Cu2Se (Pn-3m): finding the pressure that gives the wanted volume per atom

The task: find the pressure at which Cu2Se (Pn-3m) has a volume per atom of 23.01 Å³, within 0.09 Å³. We use PBE in GPAW for each run. Keep the available settings in mind. They are 0, 1.5, 3 and 4.5 GPa, and nothing in between.

First run: at 0 GPa, we get 24.17 Å³. With the value too high, we look to what we know: pressure lowers the volume per atom. This points to 3 GPa, which gives 22.96 Å³. This is close enough to the target of 23.01 Å³, and we stop after two runs. If we interpolate between the runs, the value hits exactly 23.01 Å³ at about 2.88 GPa.